Finding a target minimum direct gap among crystals that contain germanium

Which of 10 crystals that contain germanium has a minimum direct gap of 1.6 eV, within 0.1 eV? I calculate the minimum direct gap with PBE in VASP 6.6.1, one candidate at a time. Here is the formation energy of each candidate, as known from previous calculations.

```
candidate  structure  formation energy (eV/atom)
CsGeI3        P4/mbm                      -0.944
ZrGeTe4       Cmc2_1                      -0.521
Ge5Se2S3        Imm2                      -0.210
HfGeN2O           Cc                      -1.278
Zn4GeO5          R3m                      -1.258
ZrSiGe2O8       Pmmm                      -2.190
Ge2SnN4         Imma                       0.202
MgGeAsN         P3m1                      -0.323
Na4GeCS6          Cm                      -0.618
Sc2HfGeO7         Cm                      -3.002
```

In earlier results for crystals that contain germanium, the formation energy and the minimum direct gap mostly move in opposite directions: a higher formation energy usually means a smaller minimum direct gap. I let this guide the search.

For Zn4GeO5, the first candidate, I get a minimum direct gap of 0.8 eV. Too low. The next candidate should have a lower formation energy, so I pick ZrSiGe2O8 (-2.190 eV/atom), which gives 1.2 eV. I need a higher value, so I go to a crystal with a lower formation energy. For Sc2HfGeO7, with -3.002 eV/atom, I get 4.4 eV. After three runs, I have not found the crystal I am looking for. The results so far and the rule that guided the search put its formation energy between -3.002 eV/atom and -2.190 eV/atom, but none of the candidates I have not yet tried falls in that range. The closest result was for ZrSiGe2O8, at 1.2 eV.